Aim: find the pressure at which AuO2F6 (P-1) has a lattice parameter c of 4.964 Å, within 0.010 Å. Calculations with rev-vdW-DF2 in VASP. Available settings for the runs: 0, 1.5, 3 and 4.5 GPa. No other values can be run.

Initial setting 0 GPa. Result: 5.103 Å.

The value is too high. Pressure usually shortens the lattice parameters, so the search moves to 1.5 GPa, which gives 4.994 Å.

Still short of the target. Next run further on, at 4.5 GPa: 4.863 Å.

The results at 1.5 GPa and 4.5 GPa enclose the target. At 3 GPa, in between, the value is 4.932 Å.

Search ended without a match. The results for 1.5 GPa and 3 GPa, which are neighbouring settings, lie on either side of 4.964 Å, both outside tolerance. 1.5 GPa is closest at 4.994 Å. Interpolated setting for the target: about 2.2 GPa.